The aim was to find the thickness of a film with (001) faces at which the ionisation energy of SiN2 (Pa-3) reached 6.720 eV, within 0.004 eV. This was determined by calculations with HSEsol in VASP 6.6.1. These calculations were performed on structures relaxed in advance with HSE06. The calculations were restricted to 4.4, 6.7, 8.9 and 11.1 Å, and no other settings were available.

Starting at 6.7 Å, the calculation gave a value of 6.672 eV. Being too low, the result called for a second run, since one run alone did not indicate the direction. At 11.1 Å, the value was 6.720 eV. The value was within the tolerance, so the search concluded after two runs.